The aim is to find, among 12 crystals that contain sulfur, one with a volume per atom of 10.1 Å³ to within 0.5 Å³. Candidates are calculated one after another using PBE in VASP.

The mean atomic mass is already known for every candidate and is listed below.

```
candidate         structure  mean atomic mass (u)
TaInS3               I4/mcm                 78.39
NaSnS3                 R-3c                 47.58
PbS                      P1                119.63
ZnS               rock salt                 48.72
Zn3S             Cu3Au type                 57.05
MgS               rock salt                 28.18
Be6S                   P4mm                 12.30
NdBi2S3              P4/mmm                109.73
WSiSN2               P4/mmm                 54.40
MgBe2SeS2             P-6m2                 30.90
PdRuS3     cubic perovskite                 60.73
Be3S                  Fm-3m                 14.77
```

Previous results show a trend within crystals that contain sulfur: a higher mean atomic mass mostly goes with a larger volume per atom. The search uses this to choose.

For the first candidate, TaInS3, the volume per atom comes out as 21.8 Å³. Too high a result leads to Be3S, a candidate with a lower mean atomic mass (14.77 u). The calculation gives 10.4 Å³. The result matches the target of 10.1 Å³ within the tolerance, so this is the crystal that was looked for.